### Locating the pressure at which Ge (P6_3/mmc) reached the desired density

We sought the pressure at which Ge (P6_3/mmc) had a density of 5.58 g/cm³, within 0.02 g/cm³, and answered the question with PET-MAD-S 1.6 in UPET. Calculations could be performed at 0, 1.5, 3 and 4.5 GPa, and at these settings alone.

Starting at 0 GPa, the calculation gave 5.24 g/cm³. So far the result had been too low. It is known that pressure raises the density. The search therefore moved to 3 GPa, and this gave 5.48 g/cm³. A straight line through the two most recent runs met the target at roughly 4.2 GPa. Since 4.5 GPa was the nearest available setting, it was taken next. It gave 5.58 g/cm³. This lay within the tolerance of the target, and the search ended there after three runs.